I search 8 crystals of two elements for a density of 9.49 g/cm³, within 0.20 g/cm³. Each candidate gets its own LDA calculation in VASP. The table below lists the mean atomic mass of each candidate, which is already known.

| candidate | mean atomic mass (u) |
|---|---|
| Cu3Sn (Fm-3m) | 77.34 |
| Li5Mg (P-6m2) | 9.83 |
| ZnS (P6_3mc) | 48.72 |
| ZrH2 (P6/mmm) | 31.08 |
| GaP (wurtzite) | 50.35 |
| Cu2As (P4/nmm) | 67.34 |
| IrOs (Imma) | 191.22 |
| TiO2 (P6/mmm) | 26.62 |

The choice follows a trend from earlier results for crystals of two elements: a higher mean atomic mass mostly comes with a higher density.

TiO2 goes first, at 5.33 g/cm³.

The result falls short, so a crystal with a higher mean atomic mass comes next. For GaP (50.35 u) I get 4.26 g/cm³.

The result for GaP moves away from the target, against the rule of thumb, so the mean atomic mass is not all that counts. Since the result lies below the target, I pick Cu2As, whose mean atomic mass is higher at 67.34 u. It gives 8.41 g/cm³.

Going by a straight line through the last two results, the target lies near a mean atomic mass of 71.76 u. The closest remaining candidate is Cu3Sn, at 77.34 u, which gives 9.56 g/cm³.

It falls within the tolerance, so this crystal is the one, found after four runs.